The task is to find a crystal with an effective hole mass of 0.45 mₑ, within 0.05 mₑ, among 12 crystals of space group P-3m1. The effective hole mass of each candidate is computed separately with PBE+D3(BJ) in the unnamed code. For each candidate, the band gap from earlier calculations is:

| candidate | band gap (eV) |
|---|---|
| ZrSn3S8 | 0.51 |
| Lu2SeS2 | 1.49 |
| Y2SeS2 | 1.49 |
| Zr3Hf4TiS16 | 0.41 |
| Al2SeS2 | 0.47 |
| Hf2Se3S | 0.34 |
| In2SeS | 0.56 |
| GaInSe2 | 0.42 |
| PtSnS4 | 0.57 |
| WMoO4 | 0.41 |
| Sn3Se2S4 | 0.52 |
| Sc2SeS2 | 1.12 |

The choice is guided by a trend seen in earlier results for crystals of space group P-3m1: a larger band gap mostly comes with a larger effective hole mass. For Hf2Se3S, the first candidate, the calculation gives 0.29 mₑ. The result falls short of the target. We therefore choose ZrSn3S8, whose band gap is larger (0.51 eV), and obtain 0.45 mₑ. Since this agrees with the target 0.45 mₑ, the crystal sought has been found.